We want a crystal among 14 crystals of space group P4/mmm whose linear thermal expansion coefficient at 300 K is 46.34 ×10⁻⁶/K to within 1.00 ×10⁻⁶/K. Each candidate is calculated separately with PBEsol in VASP 6.6.1.

The shear modulus of every candidate is known from earlier calculations and listed below.

\begin{tabular}{lr}
\hline
candidate & shear modulus (GPa) \\
\hline
CaCdF4 & 35.9 \\
CoRuSi2 & 90.7 \\
ZnPt & 73.2 \\
Mg4SiGe & 43.7 \\
CsKBr2 & 6.5 \\
Ag2BrCl & 9.4 \\
TiAlN2 & 197.5 \\
La2PSe & 44.4 \\
Mg4SiPb & 31.2 \\
SrLa & 8.9 \\
K2IBr & 6.9 \\
ZrHf3N4 & 170.6 \\
Mg4SiSn & 33.8 \\
Al3Ag & 41.2 \\
\hline
\end{tabular}

In earlier results on crystals of space group P4/mmm, the linear thermal expansion coefficient at 300 K was mostly smaller for those with a higher shear modulus. This trend guides the choice. We begin with Ag2BrCl. Its linear thermal expansion coefficient at 300 K comes out as 29.73 ×10⁻⁶/K. This is too low, so the next candidate has a lower shear modulus: CsKBr2, at 6.5 GPa. It gives 46.23 ×10⁻⁶/K. That matches the target of 46.34 ×10⁻⁶/K, and the search among the crystals stops here.